Which of 12 sheets that contain molybdenum has an electron affinity of 4.43 eV, within a tolerance of 0.03 eV? To answer this, the electron affinity of individual candidates is calculated in turn with r2SCAN in VASP.

Earlier calculations provide the mean nearest-neighbour distance for every candidate. These values are collected below.

```
candidate,mean nearest-neighbour distance (Å)
W2MoS6,2.41
W2MoTe2Se2S2,2.50
Mo2TeSe3,2.56
WMo2Se6,2.53
Nb2WMoSe8,2.55
CdMoTeO6,1.86
Mo2TeSe2S,2.50
WMoTe3S,2.56
WMoSeS3,2.42
W2MoSe2S4,2.43
Mo2SeS3,2.42
ReMoS4,2.38
```

As earlier results for sheets that contain molybdenum show, those with a larger mean nearest-neighbour distance mostly have a smaller electron affinity, and this relationship informs the order in which candidates are examined. As the first candidate, Mo2TeSe3 is calculated, yielding an electron affinity of 3.95 eV. To raise the result, a candidate with a smaller mean nearest-neighbour distance is selected, namely ReMoS4 (2.38 Å). It yields 4.43 eV. The deviation from the target lies within the tolerance. This crystal is accordingly the one sought, found after two runs.